Question: at which pressure does the mean nearest-neighbour distance of AlGa2Sb3 (Imm2) reach 2.601 Å, within 0.004 Å? Calculations with PBE in VASP 6.6.1 answer it. We can run at 0, 1.5, 3, 4.5 and 6 GPa only.

Starting at 0 GPa gives 2.690 Å.

Pressure usually brings the atoms closer together. With the current value too high, the next setting is 1.5 GPa, which yields 2.663 Å.

Drawing a straight line through the last two results puts the target near 4.9 GPa. The closest available setting is 4.5 GPa, which gives 2.619 Å.

The linear estimate from the last two runs is about 5.7 GPa, so the next run is at 6 GPa, the nearest setting: 2.600 Å.

The target, 2.601 Å, is reached within tolerance, so the search ends here after four runs.

Below are all runs from this page, in the order they were made.

| pressure (GPa) | mean nearest-neighbour distance (Å) |
|---|---|
| 0 | 2.690 |
| 1.5 | 2.663 |
| 4.5 | 2.619 |
| 6 | 2.600 |